# Finding a wanted minimum direct gap among crystals that contain oxygen

Here we go through 9 crystals that contain oxygen, calculating the minimum direct gap of one at a time with PBEsol+SOC in VASP 6.6.1, until one reaches 3.06 eV within 0.10 eV. All calculations start from structures relaxed with HSE06.

The known mean atomic mass of each candidate is given in the following table.

| candidate | structure | mean atomic mass (u) |
|---|---|---|
| Sr3PbO4 | Pm-3m | 66.76 |
| La2AlInO6 | R-3 | 51.56 |
| BiFeO3 | R3c | 62.56 |
| ZnSnO3 | R-3 | 46.42 |
| Al2O3 | R-3c | 20.39 |
| BaSr3O4 | Pm-3m | 58.02 |
| In2O3 | R-3c | 55.53 |
| Sr3CaO4 | Pm-3m | 45.87 |
| Ga2O3 | R-3c | 37.49 |

Among crystals that contain oxygen, a higher mean atomic mass has in earlier results mostly gone with a smaller minimum direct gap, and we use this to pick the next candidate.

The search begins with ZnSnO3. Its calculated minimum direct gap is 1.62 eV.

That falls short. A crystal with a lower mean atomic mass is next, namely Ga2O3 at 37.49 u, giving 2.99 eV.

This crystal meets the target of 3.06 eV, so the search stops after two runs.